## Selecting from crystals that contain zinc by degree of spin polarisation near the Fermi level

Here we search 11 crystals that contain zinc for a degree of spin polarisation near the Fermi level of 88.42 % within 3.00 %. We run WC calculations in FLEUR MaX-R8.1, one candidate after the other. Keep in mind that the structures were not relaxed with the same method: the relaxation was done with PBE. Here are the candidates together with their known mean atomic mass.

```
candidate	structure	mean atomic mass (u)
DyZn	CsCl type	113.94
ZnFe6Ge	P2/m	59.13
ZnGaFe6	P2/m	58.77
Zn2RhRu	Heusler	83.69
ZnFe6Sn	P2/m	64.89
Sr2ZnReO6	Fm-3m	52.28
MnZnNi2	Pmmm	59.43
Zn2CoMo	P4/mmm	71.41
ZnFe6Si	P2/m	53.57
MnZn	CsCl type	60.16
Ba2ZnOsO6	Fm-3m	62.63
```

For crystals that contain zinc, earlier results give a useful rule: the mean atomic mass and the degree of spin polarisation near the Fermi level mostly rise together, so a higher mean atomic mass points to a higher degree of spin polarisation near the Fermi level. We let this guide the search.

The search starts at MnZn, and the degree of spin polarisation near the Fermi level we obtain is 26.80 %. To bring the result up, we pick a crystal with a higher mean atomic mass, namely Zn2RhRu at 83.69 u. The calculation gives 41.44 %. Too low. We therefore choose DyZn, with a higher mean atomic mass of 113.94 u, and obtain 87.92 %. This crystal is the one we were looking for, since its result lies within the tolerance of the target.